Steering the lattice parameter a of AlGaSbAs (P3m1) with the share of As replaced by P

Which share of As replaced by P puts the lattice parameter a of AlGaSbAs (P3m1) at 4.212 Å, allowing 0.004 Å either way? Runs with PBE in VASP provide the answer. The calculations could be run only at 0, 33.3, 66.7 and 100 %.

The first run, at 100 %, gives 4.121 Å. The first run sat at one end of the range of settings, and its result came out too low. That leaves settings on one side only. The next run, at 66.7 %, gives 4.150 Å. The step helped, but it fell short. We go further, to 0 %. There the value is 4.210 Å. The value falls within the tolerance. With three runs, the search is complete.